Which of these 13 crystals of four elements has a maximum zone-centre phonon frequency without LO shift of 349.55 cm⁻¹, within 20.00 cm⁻¹? We calculate the maximum zone-centre phonon frequency without LO shift for one candidate at a time, using r2SCAN in VASP 6.6.1. Earlier calculations give us the volume per atom of every candidate, listed here:

```
candidate	volume per atom (Å³)
SrTi2SnO6 (P4mm)	12.38
Be4CdSe3S2 (I-4m2)	18.01
Ga3SbAsP (Cm)	23.73
AlGa2Cu3O6 (C2/m)	10.61
PtGeTeS (R3m)	20.14
TiTaNb2C4 (P2/m)	10.97
Al6Sb3As2P (P3m1)	25.67
GaBAsP (R3m)	16.96
Al2GaSbP2 (P3m1)	23.21
Al4Sb2AsP (Cm)	25.42
MgSiAsP (I2_12_12_1)	22.02
SrHfSb2Se2 (P4mm)	25.82
K2Mg2SbP (P4mm)	28.37
```

Here is a helpful pattern from earlier results: among crystals of four elements, the maximum zone-centre phonon frequency without LO shift mostly falls as the volume per atom rises. So we let the volume per atom guide our choice.

First we calculate TiTaNb2C4 and get a maximum zone-centre phonon frequency without LO shift of 715.74 cm⁻¹. Too high. So we look for a larger volume per atom and choose MgSiAsP, at 22.02 Å³. Its result is 463.96 cm⁻¹. A straight line through the last two results puts the target at a volume per atom of about 27.04 Å³. Of the crystals left, SrHfSb2Se2 comes nearest, with 25.82 Å³, and it gives 180.29 cm⁻¹. Following a straight line through the two latest results, we want a volume per atom near 23.55 Å³. Ga3SbAsP, with 23.73 Å³, is the closest one left. It gives 353.42 cm⁻¹. This crystal matches the target of 349.55 cm⁻¹, so we are done after four runs.